The aim is to find which of 9 films with (110) faces that contain fluorine has an ionisation energy of 5.58 eV, to within 0.10 eV. The ionisation energy is calculated for one candidate at a time with PBE in Quantum ESPRESSO 7.5. Earlier calculations give the following band gap for the candidates:

| candidate | crystal structure | film | band gap (eV) |
|---|---|---|---|
| RbNaTiF6(110) | F-43m | 12.0 Å | 4.4 |
| SrCa2H2F4(110) | – | 10 Å, H at the surface | 4.5 |
| CsRbGeF6(110) | F-43m | 6.4 Å | 6.0 |
| SrCa2Br2F4(110) | – | 10 Å, Br at the surface | 4.3 |
| K2SiBrF5(110) | – | 12 Å, Br at the surface | 1.6 |
| BaSrCl2F2(110) | Imma | 6.5 Å | 5.0 |
| CaHF(110) | half-Heusler | 9.7 Å | 3.8 |
| LaOF(110) | half-Heusler | 4.1 Å | 4.0 |
| Pb2ClOF(110) | Cmme | 10.6 Å | 2.7 |

For films with (110) faces that contain fluorine, previous results suggest that the ionisation energy is mostly higher when the band gap is larger, and the candidates are chosen with this in mind.

RbNaTiF6(110) is tried first and gives 8.33 eV. As the result is too high, the search moves to a smaller band gap, choosing K2SiBrF5(110) (1.6 eV). This gives 4.08 eV. Drawing a straight line through the two latest results gives a band gap of about 2.6 eV. Pb2ClOF(110), with 2.7 eV, is the nearest of those remaining and gives 5.62 eV. This crystal is therefore the one that was looked for, and no further candidates need checking.